Finding the right biaxial strain in the (001) plane for a chosen density in AuPdSn8 (C222)

Calculations with PBEsol, run in VASP 6.6.1, are used to find the biaxial strain in the (001) plane that brings the density of AuPdSn8 (C222) to 8.496 g/cm³, allowing 0.010 g/cm³ either way. Any answer has to come from a short list, since runs are available at -1.5, -0.75, 0, +0.75 and +1.5 % and nowhere in between.

We begin at 0 %, which yields 8.594 g/cm³.
So far the value is too high. Since stretching a crystal usually lowers its density, the next setting to try is +0.75 %, which gives 8.524 g/cm³.
The change was in the right direction, though too small. Pushing on to +1.5 % gives 8.471 g/cm³.
No setting meets the target of 8.496 g/cm³. It lies between the values for the adjacent settings +0.75 % and +1.5 %, and both fall outside the tolerance. +1.5 % comes closest, with 8.471 g/cm³. A simple linear interpolation puts the crossing point at around +1.15 %.

The table that follows brings together every run mentioned so far, in the order in which it was made.

| strain (%) | density (g/cm³) |
|---|---|
| 0 | 8.594 |
| 0.75 | 8.524 |
| 1.5 | 8.471 |